The question considered is which of 10 crystals of space group P1 reaches an effective electron mass of 0.55 mₑ, with a tolerance of 0.02 mₑ. The effective electron mass is computed candidate by candidate, with LDA in SIESTA 5.4.2. Structural relaxation was carried out separately, with PBE, before the properties were computed.

The table below lists, for each candidate, the band gap obtained in earlier calculations.

| candidate | band gap (eV) |
|---|---|
| Zn4SiGe3N8 | 2.037 |
| Na7LiB4O10 | 3.477 |
| Na2Li2B2O5 | 3.875 |
| Al4Sb2AsP | 0.642 |
| AlGa2In3AsP5 | 0.641 |
| Zn4Si3GeN8 | 2.840 |
| NaLi7B4O10 | 4.280 |
| Al5GaIn6As2P10 | 1.036 |
| SiGe3N4O2 | 3.039 |
| Al5GaSb2As4 | 0.774 |

The choice of candidate is guided by earlier results for crystals of space group P1: where the band gap is larger, the effective electron mass is mostly larger as well. Calculated first, NaLi7B4O10 has an effective electron mass of 0.69 mₑ. The value is above the target. Next comes a crystal with a smaller band gap: Na7LiB4O10, at 3.477 eV. Its result is 0.54 mₑ. This value lies within the tolerance, which identifies the crystal sought. The search stops after two runs.